# Searching crystals of space group Pmm2 that contain phosphorus for a target band gap

Using HSE06@PBE in GPAW, we calculate the band gap of 9 crystals of space group Pmm2 that contain phosphorus one at a time until we find one that reaches 1.21 eV within 0.04 eV. The crystal structures used here had been relaxed beforehand with PBEsol. For each candidate the mean atomic mass is already known, as the following table shows.

```
candidate    mean atomic mass (u)
Mg3AsP                       35.8
GaIn3AsP3                    72.8
Al5InAs4P2                   50.9
Ga5InP6                      54.1
Al3InAs2P2                   50.9
AlGa3SbP3                    56.4
Ga3InP4                      56.0
B4SbAsP2                     37.7
AlGa3SbAsP2                  61.8
```

Since earlier results for crystals of space group Pmm2 that contain phosphorus mostly pair a higher mean atomic mass with a smaller band gap, we can use the mean atomic mass to steer the search among these candidates.

We start with B4SbAsP2, whose band gap comes out as 1.31 eV.

This is too high, so a crystal with a higher mean atomic mass is chosen next: Al5InAs4P2, with a mean atomic mass of 50.9 u. It gives 1.89 eV.

Against the rule of thumb, the result for Al5InAs4P2 moved away from the target, so the mean atomic mass alone does not settle the matter. We proceed with the next step. Since the result is too high, GaIn3AsP3 comes next. Its mean atomic mass of 72.8 u is higher. The calculation gives 1.16 eV.

To raise the result, a candidate with a lower mean atomic mass is selected: AlGa3SbAsP2 (61.8 u), giving 1.19 eV.

The result lies close enough to the target of 1.21 eV, and this crystal is therefore the one sought.